### Formation energy across crystals that contain tantalum: a search for a target value

The target is a formation energy of −0.670 eV/atom, with a tolerance of 0.090 eV/atom. We compute candidates from 12 crystals that contain tantalum one after the other, using optB88-vdW in SIESTA 5.4.2. The candidates and their known mean atomic mass are:

| candidate | structure | mean atomic mass (u) |
|---|---|---|
| TaNbP2 | P-6m2 | 83.95 |
| Ta5VC6 | C2/m | 85.65 |
| TiTaN2O | Fmmm | 54.57 |
| TaVO5 | I4mm | 44.56 |
| ZrTa2C3 | I4/mmm | 81.53 |
| HfTaW2O8 | P-1 | 71.26 |
| TaNbO5 | P1 | 50.55 |
| TaIrSi | Pnma | 133.75 |
| Ba2TaOsO6 | P4/mmm | 74.18 |
| Ta3NbW4 | Pmmm | 171.39 |
| Ba2TaRuO6 | P4/mmm | 65.27 |
| YTaIBr7 | P1 | 95.61 |

Earlier results for crystals that contain tantalum show that those with a higher mean atomic mass mostly have a higher formation energy. This guides the choice of the next candidate.

Candidate one is HfTaW2O8, which yields −2.697 eV/atom. This is too low, so we take a crystal with a higher mean atomic mass next: Ta3NbW4, whose mean atomic mass is 171.39 u. It gives −0.086 eV/atom. Since the result is too high, we go to a lower mean atomic mass: TaIrSi, at 133.75 u, gives −0.732 eV/atom. With its value inside the tolerance around the target of −0.670 eV/atom, this crystal completes the search after three runs.